### Searching crystals of space group P3m1 for a given formation energy

A crystal is sought among 14 crystals of space group P3m1 whose formation energy lies within 0.0300 eV/atom of -0.4051 eV/atom. The candidates are calculated in turn with MACE-MPA-0+D3(BJ), run in MACE 0.3.16.

The following table gives the known mean atomic mass of every candidate.

```
candidate	mean atomic mass (u)
CuSbPBr	74.0
Cd3Hg3Se5S	113.8
GaIn2P3	65.4
CuSbPCl	62.9
Zn3Be2HgS6	50.6
Zn5SnS6	53.2
ScAl2InN4	33.7
Sn4SeS7	64.9
MgZn2Te3	89.6
Mo4SeS7	57.3
CuSbPI	85.8
Mg2Cd4SeS5	61.5
ScInN2	46.9
Mg3Zn2CdTe6	90.1
```

The choice is guided by a trend seen in earlier results for crystals of space group P3m1: where the mean atomic mass is higher, the formation energy is mostly higher.

1. We start with Mo4SeS7, which gives -0.9502 eV/atom.
2. A candidate with a higher mean atomic mass should bring the value up. The next one is Mg3Zn2CdTe6, whose mean atomic mass is 90.1 u, and it gives -0.5745 eV/atom.
3. The last two points, taken on a straight line, give about 104.9 u as the mean atomic mass for the target. The nearest remaining crystal is Cd3Hg3Se5S, at 113.8 u, and it yields -0.3926 eV/atom.

With a result this close to -0.4051 eV/atom, this crystal is the one looked for, and the search is complete.